# Finding a crystal with a chosen effective hole mass among crystals that contain silicon

We calculate the effective hole mass of 16 crystals that contain silicon one by one with PBEsol in the unnamed code until one reaches 1.338 mₑ within 0.070 mₑ. Previous calculations already determine the minimum direct gap for every candidate, which the table summarises.

| candidate | minimum direct gap (eV) |
|---|---|
| CaSiAs2 (I-42d) | 1.2 |
| CdCu2SiSe2S2 (Fmm2) | 0.7 |
| LiCdAgSiS4 (I-4) | 2.0 |
| Si5Ge7 (C2) | 0.6 |
| Zr2SiSnO8 (Cmm2) | 2.8 |
| SiGe (P2_1/m) | 0.5 |
| SiSnC2 (P3m1) | 2.3 |
| Si4SnC5 (R3m) | 2.0 |
| SiPb2O4 (I4/mmm) | 2.1 |
| K2La2Si3O10 (I4/mmm) | 3.4 |
| NaCdAgSiS4 (I-4) | 1.8 |
| Cd4SiGeO8 (I-4) | 1.4 |
| Sr3Si2Sb4 (C2/c) | 0.4 |
| Ag2SiSe3 (Cmc2_1) | 0.7 |
| CdSiAs2 (I-42d) | 0.6 |
| SnSiO4 (I4_1md) | 2.4 |

The choice follows a trend from earlier results for crystals that contain silicon: where the minimum direct gap is larger, the effective hole mass is mostly larger as well.

We calculate Sr3Si2Sb4 first and obtain 0.276 mₑ. The value falls short of the target, so we move to LiCdAgSiS4, whose minimum direct gap of 2.0 eV is larger. It gives 1.080 mₑ. A straight line through the last two results crosses the target at a minimum direct gap near 2.5 eV. We therefore calculate SnSiO4, whose minimum direct gap of 2.4 eV is closest, and get 1.352 mₑ. The value lies within the tolerance, so this is the crystal in question and no further candidates need checking.